Among 13 crystals that contain zinc, I searched for one with an effective hole mass of 0.173 mₑ, within 0.020 mₑ. The calculations used r2SCAN in VASP 6.6.1, one candidate per run. Each candidate's minimum direct gap is known from earlier calculations, as follows:

```
candidate     structure  minimum direct gap (eV)
CsZnAs            P-6m2                    0.807
Zn2Ge2SbAsP2         P1                    0.804
Zn3HgTe4           P3m1                    0.819
Mg2Zn3CdO6           Cm                    1.679
Ca3ZnO4           P-6m2                    2.789
ZnSnN2           Pna2_1                    0.544
ZnAg2GeS4         I-42m                    0.998
Zn5Te4S             R3m                    0.963
Mg2ZnCdSe4           Cm                    1.997
MgZnSe2              Cm                    2.604
MgZn2Te2Se           Cm                    1.467
Zn2BeS3             R3m                    3.440
Zn3Be2Se4S          R3m                    2.639
```

For crystals that contain zinc, earlier results link the two properties. Those with a larger minimum direct gap mostly have a larger effective hole mass. I picked candidates on that basis. Ca3ZnO4 came first. Its effective hole mass is 1.990 mₑ. The value is too high. Next came Zn2Ge2SbAsP2, with a smaller minimum direct gap of 0.804 eV. That gives 0.140 mₑ. A straight line through the last two results puts the target at a minimum direct gap of about 0.839 eV. Zn3HgTe4 comes nearest among those left, at 0.819 eV. It gives 0.224 mₑ. Too high, so I picked CsZnAs, whose minimum direct gap is smaller at 0.807 eV. Its result is 0.182 mₑ. That matches the target of 0.173 mₑ. The search ends with this crystal, after four runs.